Screening crystals of space group Fm-3m that contain fluorine by volume per atom

The question for this part of the work was which of 10 crystals of space group Fm-3m that contain fluorine reaches a volume per atom of 25.96 Å³, within 0.30 Å³. We answered it with MACE-MPA-0 calculations in MACE 0.3.16, one candidate after another. We started from the known mean atomic mass of all candidates, given in the table below.

| candidate | mean atomic mass (u) |
|---|---|
| NaAsF6 | 26.49 |
| Cs2HgMoF6 | 67.63 |
| Cs2ZnMoF6 | 54.11 |
| ZrNiF6 | 32.99 |
| K2TlRuF6 | 49.76 |
| K3InF6 | 34.61 |
| K2VTlF6 | 44.75 |
| Cs2LiMoF6 | 48.27 |
| NaPF6 | 20.99 |
| KTl2MoF6 | 65.78 |

The selection was guided by the trend seen earlier for crystals of space group Fm-3m that contain fluorine, in which a higher mean atomic mass mostly comes with a larger volume per atom. A first calculation, for KTl2MoF6, yielded a volume per atom of 19.99 Å³. The result was too low. We therefore chose a candidate with a higher mean atomic mass, Cs2HgMoF6 with 67.63 u, and obtained 25.80 Å³. With this result the sought crystal had been found, and no further candidates were examined.